At which biaxial strain in the (0001) plane does the density of Al2Ga3In3As8 (P3m1) reach 4.67 g/cm³, within 0.02 g/cm³? We answer this with PET-OMat-S calculations in UPET. The calculations can be set up for the following settings and no others: -2.4, -1.2, 0, +1.2 and +2.4 %.

A first run at 0 % returns 4.84 g/cm³. It is known that stretching a crystal usually lowers its density. The value so far is too high, so the next run uses +2.4 %, with a result of 4.66 g/cm³. This falls within the tolerance. The search is complete after two runs.